A band gap of 2.627 eV, within 0.100 eV, is sought among 11 crystals that contain potassium. For this purpose, the candidates are calculated individually with VASP at the PBEsol0 level. The crystal structures were relaxed beforehand with PBEsol.

The table below summarizes the mean atomic mass of each candidate, which does not need to be calculated.

```
candidate  structure  mean atomic mass (u)
KCl        CsCl type                    37
KCrSbAsS7         P1                    47
K3As        P6_3/mmc                    48
KNaSe         P4/nmm                    47
K3Bi        P6_3/mmc                    82
KCrSb2S7          C2                    51
KLiNb2O6          R3                    33
K3Sb        P6_3/mmc                    60
KCrAs2S7          C2                    42
K3P         P6_3/mmc                    37
K5CuSb2         R-3m                    63
```

Earlier results for crystals that contain potassium show that those with a higher mean atomic mass mostly have a smaller band gap. This was used to guide the choice of candidates.

Starting with KCl, a value of 7.068 eV is obtained. With the result above the target, K3Bi is selected next for its higher mean atomic mass of 82 u. This yields 1.161 eV. As the value falls short of the target, a candidate with a lower mean atomic mass is chosen, namely K3Sb (60 u), which yields 1.643 eV. With the result below the target, KCrSb2S7 is selected next for its lower mean atomic mass of 51 u. This yields 2.558 eV. This crystal is thus the one sought, and no further candidates were calculated. In total, four runs were made.